# Choice of pressure for a target lattice parameter a of ReMoTe4 (P-6m2)

The lattice parameter a of ReMoTe4 (P-6m2) should reach 3.577 Å, within 0.006 Å. The pressure needed for this is found by r2SCAN+rVV10 calculations in VASP. Only the settings 0, 2, 4 and 6 GPa are accessible to the calculations.

At 0 GPa, the first run yields 3.619 Å.

The value so far is too high. Since pressure usually shortens the lattice parameters, the next setting is 2 GPa, which gives 3.578 Å. With the target of 3.577 Å met within tolerance, no further run is needed. The search took two runs.